Solution: choosing the strain along [0001] under uniaxial stress that gives Zr4HfN5 (R-3m) its wanted volume per atom

Using PET-MAD-S 1.6 in UPET, runs at several settings of strain along [0001] under uniaxial stress are made until the volume per atom of Zr4HfN5 (R-3m) lies within 0.01 Å³ of 12.17 Å³. Runs can be done only at -1.5, 0, +1.5 and +3 %.

To begin, +3 % is tried, giving 12.21 Å³. The value so far is too high. Since stretching a crystal usually gives it more volume, the next setting is 0 %, which gives 12.07 Å³. A straight line through the last two runs reaches the target at about +2.1 %. The nearest available setting is +1.5 %, which gives 12.14 Å³. Final answer: none of the settings works. The results for +1.5 % and +3 %, two neighbouring settings, bracket the target of 12.17 Å³, but both lie outside the tolerance. The best is +1.5 %, with 12.14 Å³. Linear interpolation reaches the target at roughly +2.1 %.